A target minimum direct gap among crystals that contain lithium

Among 11 crystals that contain lithium, the aim is one with a minimum direct gap of 3.53 eV, give or take 0.10 eV. The minimum direct gap is calculated with optB88-vdW in VASP for one candidate after another. The structures themselves come from an earlier relaxation with PBE. Each candidate comes with a known mean atomic mass, shown in the following table.

\begin{tabular}{lrr}
\hline
candidate & structure & mean atomic mass (u) \\
\hline
LiGaO2 & I4\_1/amd & 27 \\
LiIn2CuS4 & I-4 & 54 \\
LiIn2CuTe4 & I-4 & 101 \\
Li2WSnO6 & R3 & 41 \\
LiIn2CuSe4 & I-4 & 77 \\
LiZr2BiO6 & P4/mmm & 49 \\
LiCuHBr & R3m & 38 \\
Li2HfWO6 & R3 & 47 \\
Li2TiWO6 & R3 & 34 \\
SrLi2Nb2O7 & Cmcm & 33 \\
Li2HfN2 & P-3m1 & 44 \\
\hline
\end{tabular}

Earlier results for crystals that contain lithium show that those with a higher mean atomic mass mostly have a smaller minimum direct gap, which helps guide the choice.

To begin, LiIn2CuTe4 is calculated. Its minimum direct gap is 0.51 eV. To bring the value up, a crystal with a lower mean atomic mass is chosen: Li2HfN2, at 44 u. It gives 2.69 eV. Since the value is below the target, LiGaO2 follows, its mean atomic mass of 27 u being lower. It returns 3.48 eV. This crystal fits, and the search ends here.